**Adjusting the pressure until Ta2Nb2VN5 (C2/m) has the wanted volume per atom**

For Ta2Nb2VN5 (C2/m), I look for the pressure at which the volume per atom comes to 10.164 Å³, within 0.010 Å³, using PBEsol in VASP. Keep in mind that the setup allows 0, 3, 6 and 9 GPa and nothing else.

My first run is at 6 GPa. It gives 9.989 Å³. The value so far is too low. Since pressure lowers the volume per atom, I move to 0 GPa, which gives 10.163 Å³. This lies within the tolerance, so I stop the search.